The task: among 9 crystals of space group P4/mmm that contain iron, find one with a degree of spin polarisation near the Fermi level of 40 %, within 2 %. Each candidate takes a PBE calculation in CP2K, run one after another. The structures used here come from an earlier relaxation with LDA, a different method.

For guidance we use the mean atomic mass, which is known for all candidates:

```
candidate  mean atomic mass (u)
Fe2SnPbO6                 53.36
SrFe2PbO6                 50.25
HfTa2Fe                  149.06
ScTa2Fe                  115.68
Ta2MnFe                  118.17
La2ScFeO6                 47.46
ZrTa2Fe                  127.24
La2AlFeO6                 45.66
MnFe3                     55.62
```

In earlier results for crystals of space group P4/mmm that contain iron, the degree of spin polarisation near the Fermi level mostly falls as the mean atomic mass rises, so a higher mean atomic mass points to a lower degree of spin polarisation near the Fermi level. This guides our choice. Candidate one is ZrTa2Fe, and its degree of spin polarisation near the Fermi level is 2 %. Too low. We pick a crystal with a lower mean atomic mass, MnFe3 (55.62 u), and get 41 %. So this is the crystal we wanted, found after two runs.